**Identification of a crystal of prescribed minimum direct gap among crystals of space group P4/nmm that contain oxygen**

Among 11 crystals of space group P4/nmm that contain oxygen, a crystal with a minimum direct gap of 2.544 eV (tolerance 0.200 eV) is sought. Candidates are calculated one after the other with PBEsol using GPAW 26.7.0.

Values of the volume per atom are available for all candidates from earlier calculations. They are set out in the following table.

| candidate | volume per atom (Å³) |
|---|---|
| TaPO5 | 11.967 |
| NaBiTeO | 22.041 |
| RbNaO | 22.421 |
| RbAgO | 24.900 |
| KTiBiO4 | 13.795 |
| CuBiSeO | 16.860 |
| WO3 | 13.896 |
| KLaTiO4 | 13.989 |
| YOF | 12.970 |
| YClO | 16.300 |
| RbKO | 23.506 |

In earlier results for crystals of space group P4/nmm that contain oxygen, the volume per atom and the minimum direct gap mostly change in opposite directions: a larger volume per atom is accompanied by a smaller minimum direct gap. The choice of candidates follows this trend.

The first candidate is YOF, and its minimum direct gap comes out as 5.343 eV. As the value lies above the target, NaBiTeO is selected, having a larger volume per atom of 22.041 Å³. It gives 0.631 eV. A straight line through the last two results puts the target at a volume per atom of about 18.358 Å³. Of the candidates left, CuBiSeO comes nearest, at 16.860 Å³. It gives 0.409 eV. For CuBiSeO, the rule of thumb fails, as the result departs from the target. Other factors besides the volume per atom must play a part, and the search proceeds. Since the result is too low, a smaller volume per atom is required. The candidate WO3 (13.896 Å³) gives 0.528 eV. As the value lies below the target, KTiBiO4 is selected, having a smaller volume per atom of 13.795 Å³. It gives 2.498 eV. The target, 2.544 eV, is met by this crystal, which is therefore the one sought.